The aim is to find the thickness of a film with (010) faces that brings the electron affinity of MgGeP2 (Pna2_1) to 3.969 eV, within 0.006 eV. We answer this with PBE+D3(BJ) in SIESTA. All calculations use structures that we first relax with r2SCAN. The available settings are limited to 4.1, 8.2, 12.2 and 16.3 Å.

The search begins at 16.3 Å, which gives 3.837 eV. Because the first run already sits at the end of the available range and its result is too low, the search continues on the one remaining side with 12.2 Å, which yields 3.839 eV. We extend the step to 4.1 Å, since the last change is in the right direction but insufficient. The result is 3.967 eV. This value is within the tolerance, which ends the search.